How the volume per atom was adjusted to set the pressure of NaCl (rock salt)

For NaCl (rock salt), we looked for the volume per atom at which the pressure was -0.5 GPa, give or take 0.1 GPa. We ran BHLYP in VASP at one setting after another. We could only run calculations at 21.813, 22.249, 22.685 and 23.121 Å³, so we limited the search to these settings.

We began with a run at 23.121 Å³, which gave -1.0 GPa. We were too low at this stage. Since a smaller volume means a higher pressure, we moved to 22.249 Å³, on the side that should correct this. That run gave 0.0 GPa. Using a linear estimate from the last two runs, we expected the target at about 22.68 Å³. The run at 22.685 Å³, the nearest available setting, gave -0.5 GPa. That was close enough, and the search ended here.